The aim is to find which of 10 crystals that contain tin has a band gap of 3.642 eV, within 0.100 eV. The band gap is calculated with TASK in VASP 6.6.1, one candidate at a time. All crystals were first relaxed with r2SCAN+D3(BJ), and the calculations were then performed on the relaxed structures. The mean atomic mass of each candidate is known beforehand and appears in the table below.

| candidate | mean atomic mass (u) |
|---|---|
| WSnS4 (Cm) | 71.8 |
| Nb2Sn3S10 (C2/m) | 57.5 |
| SnS2 (P6_3/mmc) | 60.9 |
| HfSnS4 (P-3m1) | 70.9 |
| SnO (Pmn2_1) | 67.4 |
| SnO2 (CdI2 type) | 50.2 |
| SnTeSe (P3m1) | 108.4 |
| SnSeS (P3m1) | 76.6 |
| SnSeO (P3m1) | 71.2 |
| SnS2 (P6_3mc) | 60.9 |

Previous work on crystals that contain tin indicates that a higher mean atomic mass usually accompanies a smaller band gap. This relation helps decide which candidate to try next.

1. Starting with SnSeS, we obtain 1.279 eV.
2. To raise the value toward the target, we move to a lower mean atomic mass with SnO2, whose mean atomic mass is 50.2 u. Its result is 3.659 eV.

That value is close enough to the target of 3.642 eV, so this crystal is the one sought.